The question was at which share of As replaced by N the maximum zone-centre vibration frequency of InAs (zinc blende) reached 561.47 cm⁻¹, within 20.00 cm⁻¹. I answered it with calculations using PBEsol in VASP. Only the settings 0, 25, 50, 75 and 100 % were available for runs, so I could not check anything in between.

Starting at 75 %, I got 466.11 cm⁻¹. The value was below the target, but a single run gave no direction, so I tried 50 % as well. That gave 430.39 cm⁻¹. The step had been in the wrong direction, so I turned around and ran 100 % on the other side. That gave 560.52 cm⁻¹. The result was within the tolerance, which ended the search after three runs.